The task here is to find the strain along [0001] under uniaxial stress that brings the volume per atom of Ga4InSb5 (R3m) to 28.982 Å³, with a tolerance of 0.010 Å³. The answer comes from calculations with LDA using CP2K. Calculations are available only at the following settings: -1.5, -1, -0.5 and 0 %.

The search begins at -0.5 %, where the result is 28.900 Å³.

The value so far is too low. Since stretching a crystal usually gives it more volume, the next setting should lie on the side this indicates, so we try 0 %. It gives 28.982 Å³. The search therefore ends after two runs, since the result is within the tolerance.